We looked for the share of Si replaced by Ge at which the lattice parameter a of WSi2 (I4/mmm) comes to 3.327 Å, allowing a tolerance of 0.005 Å. Each run used PBE in GPAW. Calculations are available only at the following settings: 0, 33.3, 66.7, 83.3 and 100 %.

Starting from 0 %, the first result is 3.232 Å. The first run sat at one end of the available settings and its value came out too low. That leaves only the settings on one side, so the next run uses 33.3 %, which gives 3.270 Å. From the last two runs, a linear estimate places the target at about 83 %. At 83.3 %, the closest available setting, the result is 3.325 Å. This is within the tolerance of the target, so the search stops here after three runs.

All runs mentioned so far are collected in the following table, in the order they were carried out.

```
share replaced (%)  a (Å)
0                   3.232
33.3                3.270
83.3                3.325
```